**Identifying a crystal with the required density among crystals that contain oxygen**

The aim is to identify which of 11 crystals that contain oxygen has a density of 4.834 g/cm³, within 0.200 g/cm³. The density is calculated for one candidate at a time, using SevenNet-0 in SevenNet 0.13.0.

The following table lists the candidates and their known mean atomic mass.

| candidate | mean atomic mass (u) |
|---|---|
| Ga2CoO4 (spinel) | 37.48 |
| LaSiO (R-3m) | 61.00 |
| HfSi3O8 (P3m1) | 32.56 |
| TaSO (Cmmm) | 76.34 |
| YAl3O6 (R3) | 26.58 |
| ZnO (CsCl type) | 40.69 |
| ZnCd4O5 (R-3m) | 59.50 |
| LiAlSiGeO6 (C2) | 23.06 |
| YTaSi2O8 (I-4) | 37.83 |
| Sr5Sb2PO12 (P-1) | 45.23 |
| Mg2TiSnO6 (R3) | 31.12 |

The selection of candidates is guided by earlier results for crystals that contain oxygen, in which a higher mean atomic mass mostly goes with a higher density. For Sr5Sb2PO12, the first crystal considered, the calculation gives 5.434 g/cm³. As the result is too high, a candidate with a lower mean atomic mass is taken next. For ZnO (40.69 u), the calculation gives 6.945 g/cm³. The outcome for ZnO runs against the rule of thumb, as it moves away from the target. The mean atomic mass is therefore not a complete guide, and further candidates are considered. Since the result exceeds the target, the next candidate should have a lower mean atomic mass. LiAlSiGeO6, at 23.06 u, is selected and yields 3.635 g/cm³. From the last two results, a linear estimate indicates a mean atomic mass of approximately 29.45 u. The next candidate is therefore Mg2TiSnO6 (31.12 u), with the result 4.640 g/cm³. With this result the search is complete after four runs. The crystal matches 4.834 g/cm³ within the tolerance.